The aim was to find the biaxial strain in the (001) plane for which the volume per atom of CaF2 (fluorite) equals 14.233 Å³ within 0.050 Å³. All runs used PBEsol in GPAW 26.7.0. Calculations are available only at the following settings: 0, +1.5, +3 and +4.5 %.

At 0 %, the calculation gives 13.306 Å³. Because stretching a crystal usually gives it more volume, a value that is too low indicates on which side the target lies. The next run was therefore made at +3 % and yielded 13.897 Å³. The straight line through the last two points meets the target at roughly +4.7 %. We therefore ran +4.5 %, the nearest available setting, and obtained 14.208 Å³. With the target of 14.233 Å³ reproduced within the tolerance, the search is complete.

The table below summarizes all runs described above, in chronological order.

| strain (%) | volume per atom (Å³) |
|---|---|
| 0 | 13.306 |
| 3 | 13.897 |
| 4.5 | 14.208 |